Out of 12 crystals that contain tantalum, the search looks for one with a Young's modulus of 203.2 GPa ± 10.0 GPa. Each candidate is calculated in turn with PET-OMAD-S in UPET.

Each candidate's formation energy has already been calculated. The values are given in the table below.

\begin{tabular}{lrr}
\hline
candidate & structure & formation energy (eV/atom) \\
\hline
HfTa2Nb2C5 & P1 & -0.7568 \\
TaNbSi2 & Amm2 & -0.4007 \\
Ta2W2Si3Ge & Pmm2 & -0.1915 \\
TiTaVAl5 & P4/mmm & -0.2921 \\
TaNbAl6 & P4/nmm & -0.3653 \\
TaVB4 & Immm & -0.7390 \\
TaNbW2 & C2/c & -0.0340 \\
Ta3NbC4 & P4/mmm & -0.6763 \\
Ta2Al5Pt & P4/mmm & -0.3122 \\
TaNbAs2 & R-3m & -0.1529 \\
TaWB2 & R-3m & -0.4319 \\
TaC & P6\_3/mmc & -0.4679 \\
\hline
\end{tabular}

The search draws on a tendency seen in earlier results for crystals that contain tantalum, where those with a higher formation energy mostly have a lower Young's modulus.

Calculated first, Ta2W2Si3Ge has a Young's modulus of 173.5 GPa. Since the result is below target, Ta2Al5Pt is chosen for its lower formation energy of -0.3122 eV/atom. It gives 182.1 GPa. On a straight line through the last two points, the target corresponds to a formation energy of approximately -0.6083 eV/atom. The nearest remaining crystal, Ta3NbC4 (-0.6763 eV/atom), gives 386.4 GPa. A straight line through the last two results puts the target at a formation energy of about -0.3498 eV/atom. Of the remaining candidates, TaNbAl6 comes nearest (-0.3653 eV/atom) and gives 205.3 GPa. As the result falls within the tolerance, this crystal is the one the search was for.